Selecting, from crystals of three elements, a crystal of given volume per atom

Which of 10 crystals of three elements has a volume per atom of 13.29 Å³, within a tolerance of 0.70 Å³? To answer this, the volume per atom of individual candidates is calculated in turn with vdW-DF-cx in VASP. The table below gives the mean atomic mass of the candidates, known before the search begins.

```
candidate,structure,mean atomic mass (u)
BiSbTe2,P3m1,146.5
ZrSeS,P3m1,67.4
GeSb2Te4,R3m,118.1
SnSeS,P3m1,76.6
Li2HCl,R-3m,12.6
Ti2TaRu3,P4/mmm,96.6
ZrNCl,R-3m,46.9
AlGaIr2,P4/mmm,120.3
Ti3MoSi2,P-3m1,49.3
Zn5TeS4,R3m,58.3
```

For crystals of three elements, previous results suggest that the mean atomic mass and the volume per atom tend to rise together: those with a higher mean atomic mass mostly have a larger volume per atom. This serves as a guide in the present search. Starting with Ti3MoSi2, the calculated volume per atom is 14.59 Å³. The result is above the target, which points to a crystal with a lower mean atomic mass. For ZrNCl, with a mean atomic mass of 46.9 u, the value obtained is 17.34 Å³. This departs from the rule of thumb: the result for ZrNCl lies further from the target, so factors other than the mean atomic mass must also play a part. Since the result exceeds the target, the next candidate is chosen with a lower mean atomic mass. This is Li2HCl, with a mean atomic mass of 12.6 u, and its calculation yields 13.25 Å³. The deviation from the target lies within the tolerance. This crystal is accordingly the one sought, found after three runs.